To find where the density of Na3V6N11 (P4bm) comes to 3.047 g/cm³, within 0.007 g/cm³, we vary the biaxial strain in the (100) plane and calculate each setting with PET-MAD-S 1.6 in UPET. Only the settings 0, +1.2, +2.4 and +3.6 % are available for calculation.

The search opens at 0 % with a result of 3.094 g/cm³. So far the result is too high, and physics points the way: stretching a crystal usually lowers its density. The search therefore tries +2.4 % and obtains 3.004 g/cm³. Drawing a straight line through the two latest points puts the target near +1.3 %. At +1.2 %, the nearest setting we can use, the value is 3.048 g/cm³. That is within the tolerance, so the search stops here.

The table below lists every run described above, in the order we carried them out.

| strain (%) | density (g/cm³) |
|---|---|
| 0 | 3.094 |
| 2.4 | 3.004 |
| 1.2 | 3.048 |